At which biaxial strain in the (100) plane does the band gap of WMo2TeO12 (P4) reach 0.74 eV, within 0.01 eV? PBE calculations in CP2K 2026.2 answer this. The geometries used here were relaxed with r2SCAN in an earlier step. The accessible settings are limited to -2.25, -1.5, -0.75 and 0 %.

The search starts at −0.75 %, which gives 0.77 eV. This is too high, and a single run does not show which way to go. A second run at 0 % gives 0.74 eV. This matches the target within the tolerance. The search ends here, after two runs.